At what strain along [001] under uniaxial stress does the mean nearest-neighbour distance of YAs (rock salt) reach 2.8703 Å, within 0.0030 Å? Calculations with CHGNet 0.3.0 in the chgnet package answer this question. Only the settings -2.25, -1.5, -0.75 and 0 % can be computed.

At -0.75 %, the calculation yields 2.8925 Å. The current value is too high. Since stretching a crystal usually moves its atoms apart, the setting should move accordingly. The next run uses -2.25 %. Its value is 2.8488 Å. The last two runs define a straight line. It meets the target at roughly -1.51 %, so the next run is at -1.5 %. The value is 2.8707 Å. This lies within the tolerance. The search ends here.

The following table gathers the runs just described. Their order is the order of execution.

```
strain (%),mean nearest-neighbour distance (Å)
-0.75,2.8925
-2.25,2.8488
-1.5,2.8707
```